This search aimed to find, among 9 point defects in crystals that contain arsenic, one whose change in volume per atom came within 0.100 % of 1.523 %. Each candidate was calculated in turn with PBE using the unnamed plane-wave code. Values of the distance to the site's neighbours for all candidates came from earlier calculations and are shown below.

```
candidate   crystal structure                                                                defect  mean distance to neighbours (Å)
AlGa3As2P2                 Cm                                            Cd-doped, cell of 32 atoms                             2.56
Ga4As3P                   R3m  Zn-doped, −0.5% biaxial strain in the (0001) plane, cell of 32 atoms                             2.42
SrPtAs               P6_3/mmc                                            Ge-doped, cell of 24 atoms                             2.43
CaCoAgAs2               I-4m2                                            Pd-doped, cell of 30 atoms                             2.73
In6AsP5                  C222                                            Ga-doped, cell of 24 atoms                             2.45
Ga7Sb3As4                  R3                                             N-doped, cell of 28 atoms                             2.07
Al2AsP                  P-4m2                                            Te-doped, cell of 32 atoms                             2.71
Ga5As2P3                  R3m                                            Pb-doped, cell of 30 atoms                             2.72
Al3AsP2                  P3m1                                            Sb-doped, cell of 48 atoms                             2.59
```

In selecting candidates, I relied on the trend found earlier for point defects in crystals that contain arsenic: those with a larger distance to the site's neighbours mostly showed a larger change in volume per atom.

The calculation for Pb-doped Ga5As2P3, the first candidate, gave 3.336 %. The result was too high. A candidate with a smaller distance to the site's neighbours was therefore chosen, Cd-doped AlGa3As2P2 at 2.56 Å, and it gave 1.285 %. A straight line through the last two results placed the target at a distance to the site's neighbours of about 2.58 Å. Of the remaining candidates, Sb-doped Al3AsP2 came nearest, with 2.59 Å, and gave 1.565 %. This crystal met the target within the tolerance, which concluded the search after three runs.